# Biaxial strain in the (001) plane as a control on the mean nearest-neighbour distance of Hf3TiSi8 (C222)

Which biaxial strain in the (001) plane gives Hf3TiSi8 (C222) a mean nearest-neighbour distance of 2.6019 Å, within 0.0030 Å, is the question here, and calculations with PET-MAD-S 1.6 in UPET 0.3.1 settle it. Only the settings 0, +1, +2 and +3 % enter the calculations, so the answer must come from among them.

We begin at 0 % and obtain 2.5952 Å. The value so far is too low. Since stretching a crystal usually moves its atoms apart, the search moves to +1 %, which gives 2.6109 Å. Neither 0 % nor +1 % brings the result within the tolerance, although the target of 2.6019 Å lies between their values. The search therefore reports 0 % as the closest, with 2.5952 Å, and estimates from a straight line between the two that the target lies at about +0.4 %.